# Matching a target change in volume per atom within silver-doped crystals that contain selenium

Which of 16 silver-doped crystals that contain selenium has a change in volume per atom of -2.9 %, within 0.2 %? The change in volume per atom is calculated with PBEsol in VASP, one candidate at a time. Earlier calculations have already determined the distance to the site's neighbours of each candidate. These values are listed here.

```
candidate,crystal structure,defect,mean distance to neighbours (Å)
MgPb2Te2Se,P3m1,"Ag-doped, cell of 24 atoms",3.02
ZnCd7Se8,P3m1,"Ag-doped, cell of 48 atoms",2.57
CdPbSe2,R-3m,"Ag-doped, cell of 28 atoms",2.89
Zn2SeS,P-4m2,"Ag-doped, cell of 32 atoms",2.46
Mg3SeS2,P3m1,"Ag-doped, cell of 24 atoms",2.52
SrPb3Se2S2,R-3m,"Ag-doped, cell of 32 atoms",2.92
Pb2TeSe,R-3m,"Ag-doped, cell of 28 atoms",2.95
MgZn4BeSe6,P3m1,"Ag-doped, cell of 36 atoms",2.55
Al2CdSe4,I-4,"Ag-doped, cell of 35 atoms",2.58
ZnCd3Se2S2,P3m1,"Ag-doped, cell of 32 atoms",2.55
Be2GaCuSe4,I-42m,"Ag-doped, cell of 32 atoms",2.52
In2CdSe4,P-42m,"Ag-doped, cell of 28 atoms",2.58
ZnCdSeS,Pmm2,"Ag-doped, cell of 32 atoms",2.52
ZnCd3SeS3,Pm,"Ag-doped, cell of 32 atoms",2.52
Cu2ZnSnSe4,I-42m,"Ag-doped, cell of 32 atoms",2.56
CdCu2SiSe4,I-4,"Ag-doped, cell of 32 atoms",2.56
```

For silver-doped crystals that contain selenium, earlier results suggest that a larger distance to the site's neighbours usually comes with a smaller change in volume per atom, so the choice follows that trend.

We start with Ag-doped ZnCdSeS, which gives -0.9 %. The result is above the target. The next candidate should have a larger distance to the site's neighbours, and Ag-doped CdPbSe2 (distance to the site's neighbours 2.89 Å) gives -2.9 %. Since this value is within the tolerance of the target, the crystal is the one sought, found after two runs.